## Search for a target minimum direct gap among crystals that contain gallium

Among 15 crystals that contain gallium, one with a minimum direct gap of 0.346 eV within 0.040 eV is sought. Candidates are calculated one after another using PBE+D3(BJ) in GPAW.

Each candidate's volume per atom has been determined in earlier calculations. The values are as follows.

| candidate | structure | volume per atom (Å³) |
|---|---|---|
| Al2Ga5InS8 | P3m1 | 22.15 |
| GaIn5Se5S | P3m1 | 27.73 |
| Ga4SeS3 | P3m1 | 22.46 |
| Ga6TeSe3S2 | P321 | 24.62 |
| Ga3As2P | Cm | 22.28 |
| Ga7InTe8 | P3m1 | 30.44 |
| Ga7InS8 | P3m1 | 22.21 |
| GaAgO2 | P6_3/mmc | 12.33 |
| GaIn3Se3S | Cm | 27.14 |
| Ga2SbP | P-4m2 | 24.45 |
| Al2GaSb3 | I-4m2 | 28.95 |
| GaSe | P6_3/mmc | 24.65 |
| Ga4Se3S | P-6m2 | 23.85 |
| GaP | R-3m | 20.72 |
| Ga7InSe8 | P3m1 | 25.12 |

In earlier work on crystals that contain gallium, crystals with a larger volume per atom were mostly found to have a smaller minimum direct gap. The search uses this tendency to select candidates.

GaSe is taken first and gives 0.846 eV. This is too high, so a crystal with a larger volume per atom is taken next: Al2GaSb3, whose volume per atom is 28.95 Å³. It gives 0.800 eV. A result above the target calls for a crystal with a larger volume per atom. The next candidate, Ga7InTe8 (30.44 Å³), gives 0.358 eV. This crystal is therefore the one sought, and the search ends.